The aim is to find the share of Zr replaced by Ti at which the mean nearest-neighbour distance of LiZr (P4/nmm) reaches 2.882 Å, within 0.010 Å. Calculations with PBEsol in VASP are used to answer this. Calculations are available only at the settings 0, 25, 50, 75 and 100 %.

The search begins at 0 %, where the result is 3.005 Å. First run: extreme setting, value too high. Only the settings on one side remain, so 50 % comes next. Result: 2.886 Å. This is close enough to the target of 2.882 Å, and the search stops.